We want to find the biaxial strain in the (001) plane that brings the mean nearest-neighbour distance of NiPdPt2Si4 (Pm) to 2.3783 Å, with a tolerance of 0.0004 Å, using PBEsol calculations in GPAW. The setting cannot be varied freely here, because results can be obtained at -1.5, -0.75, 0, +0.75 and +1.5 % and at no other values.

A first calculation at 0 % yields 2.3743 Å.

At this stage the value is too low. It is known that stretching a crystal usually moves its atoms apart, and so the setting +1.5 % should bring the value closer to the target. The run gives 2.3784 Å.

The result is within the tolerance of the target, so we stop here, having made two runs.